Finding the strain along [110] under uniaxial stress at which Si4GeC5 (I-4m2) reaches a target volume per atom

We sought the strain along [110] under uniaxial stress at which the volume per atom of Si4GeC5 (I-4m2) reaches 10.571 Å³, within 0.010 Å³, using PBEsol calculations in the unnamed code. Within this study, runs can be made at -2.4, -1.2, 0, +1.2 and +2.4 % and at no other setting.

At 0 %, the initial calculation yields 10.634 Å³. At this stage the result was too high. It is known that stretching a crystal usually gives it more volume, so -2.4 % was chosen next, giving 10.518 Å³. Linear estimation from the last two results places the target near -1.3 %, so we ran -1.2 %, which yields 10.575 Å³. No further settings were tried, as this value falls within the tolerance. The search thus required three runs.